Below, 11 crystals that contain magnesium are examined one at a time until one has a minimum direct gap within 0.1 eV of 0.7 eV. Each minimum direct gap is calculated with PBEsol+D3(BJ)-ATM in the unnamed code. Earlier calculations provide the volume per atom for all candidates. They are collected here.

| candidate | volume per atom (Å³) |
|---|---|
| Mg4TeSe3 (Pm-3m) | 20.938 |
| MgCl2 (rutile) | 21.020 |
| MgBr2 (rutile) | 25.395 |
| NaMgAs (P4/nmm) | 21.630 |
| NaMgP (P4/nmm) | 20.160 |
| MgSiAs2 (I-42d) | 22.651 |
| MgS (rock salt) | 16.854 |
| CaMg2Bi2 (P-3m1) | 28.186 |
| MgH2 (rutile) | 9.750 |
| MgF2 (rutile) | 10.822 |
| CaMg2Sb2 (P-3m1) | 26.609 |

The choice is guided by what earlier results show for crystals that contain magnesium: where the volume per atom is larger, the minimum direct gap is mostly smaller.

The search begins with CaMg2Sb2, and the result is 1.4 eV.

The value is too high, which points to a larger volume per atom. The next choice, CaMg2Bi2 at 28.186 Å³, yields 0.7 eV.

This crystal is the one the search was for. It took two runs to find it.